The task: find the strain along [001] under uniaxial stress at which Ni4SiGe3 (Pmn2_1) has a uniaxial stress of -2.400 GPa, within 0.300 GPa. We use PET-OMat-S in UPET 0.3.1 for each run. Keep the available settings in mind. They are -3, -1.5, +1.5 and +3 %, and nothing in between.

We start at +1.5 %. The result is 1.424 GPa.

The last value was too high. Since more stretching needs more tensile stress, the right move is toward -1.5 %. The result there is -1.321 GPa.

A straight line through the last two points meets the target at roughly -2.7 %. So we try -3 % next. The result is -2.515 GPa.

That falls within the tolerance. We are done after three runs.